The task is to find, among 9 films with (010) faces that contain antimony, one whose work function is 4.41 eV to within 0.04 eV. Each candidate is calculated separately with PBE in VASP. Earlier calculations give the mean nearest-neighbour distance of each candidate, as listed in the table below.

| candidate | crystal structure | film | mean nearest-neighbour distance (Å) |
|---|---|---|---|
| Na4VSbAs4(010) | I222 | 10.5 Å | 2.642 |
| TaNbSb2(010) | Imm2 | 5.6 Å | 2.817 |
| NiSb2(010) | Pnnm | 12.8 Å | 2.528 |
| Al3SbAs2(010) | Imm2 | 6.3 Å | 2.511 |
| BiSbTe2Se(010) | Cm | 6.4 Å | 2.819 |
| FeSb2(010) | – | 13 Å, Sb at the surface | 2.564 |
| CaSb2(010) | – | 9 Å, Ca at the surface | 3.011 |
| GaAlSb2(010) | Cm | 8.4 Å | 2.759 |
| PdBiSb(010) | P-1 | 10.9 Å | 2.767 |

For films with (010) faces that contain antimony, earlier results show that mean nearest-neighbour distance and work function mostly move in opposite directions: a larger mean nearest-neighbour distance usually means a smaller work function. The choice follows from this.

The first candidate is PdBiSb(010), with a work function of 4.28 eV.

The result is below the target. We therefore turn to a crystal with a smaller mean nearest-neighbour distance, namely GaAlSb2(010) (2.759 Å), and obtain 4.41 eV.

Since this result lies within the tolerance, this crystal is the one sought.